At what biaxial strain in the (001) plane does the strain normal to the plane of TiGeO4 (Cmmm) come to −0.67 %, to within 0.09 %? I looked for it with rigid-ion Morse, run in LAMMPS. The runs are limited to -1.6, -0.8, +0.8 and +1.6 %.

I started at +0.8 %. That gives −0.49 %. Right now the value is too high. Since a crystal that is stretched in a plane usually gets thinner across it, I moved to +1.6 %. The value there is −0.96 %. The search ends without a match. The results for +0.8 % and +1.6 % bracket −0.67 %, and there is no setting between these two. Still, neither is close enough. I would report +0.8 %, which gives −0.49 % and is the closer of the two. A linear estimate puts the crossing at about +1.11 %.